Which of 9 crystals of space group Cm has a band gap of 3.345 eV, within 0.100 eV? To find out, we calculate the band gap with SCAN in GPAW 26.7.0, one candidate at a time. Previous calculations provide a starting point: the volume per atom of each candidate, shown here.

```
candidate     volume per atom (Å³)
Mg5Zn3TeSeS6                  22.9
Hf2Si2SO7                     12.1
Zr2Si2SO7                     12.3
Al2GaInSb4                    30.1
Mg8TeSeS6                     24.2
Cd12Te2Se9S                   29.2
Al2GaInP4                     21.6
Si5Ge4SnC2                    18.2
LuGaO3                        16.4
```

Among crystals of space group Cm, a larger volume per atom has mostly gone together with a smaller band gap in earlier results. That helps decide which candidate to try.

We start with Al2GaInP4, which comes out at 1.792 eV. The result is below the target, so we turn to a crystal with a smaller volume per atom, namely Zr2Si2SO7 (12.3 Å³), which gives 3.331 eV. So this is the crystal we set out to find, and it took two runs to get there.